# Finding the pressure that gives InCuO2 (R-3m) a chosen band gap

The task here is to find the pressure at which the band gap of InCuO2 (R-3m) comes to 0.821 eV, within 0.008 eV. We answer it by calculation with r2SCAN in VASP 6.6.1. Before these calculations were made, the structures were relaxed with PBEsol, a different method. For this question the available settings are 0, 1.5, 3 and 6 GPa, and the answer must be drawn from among them.

A first calculation at 1.5 GPa yields 0.781 eV.

This is too low, and a single run does not tell us in which direction to move, so a second run is made at 3 GPa. It gives 0.819 eV.

This is close enough to the target, and no further run is needed.